# A search of crystals of space group P-3m1 for a prescribed density

The question is which of 8 crystals of space group P-3m1 has a density of 1.4 g/cm³, within 0.2 g/cm³. The density is calculated for one candidate at a time with r2SCAN+D3(BJ) in VASP.

Known values of the mean atomic mass for the candidates are as follows.

| candidate | mean atomic mass (u) |
|---|---|
| Mg2Al2Se5 | 55.3 |
| Bi4SeS | 157.8 |
| SiH | 14.5 |
| Sb4SeS | 99.7 |
| As4SeS | 68.5 |
| Ga2Se3 | 75.3 |
| Pt2SnSe6 | 109.2 |
| CuI | 95.2 |

In earlier results for crystals of space group P-3m1, the mean atomic mass and the density mostly rise together, a higher mean atomic mass corresponding to a higher density. This trend directs the search.

The search begins with Ga2Se3. Its density is 5.7 g/cm³.

The result exceeds the target. The next candidate is therefore SiH, whose mean atomic mass is lower at 14.5 u. Its result is 1.5 g/cm³.

This is the crystal that was looked for, and the search stops here.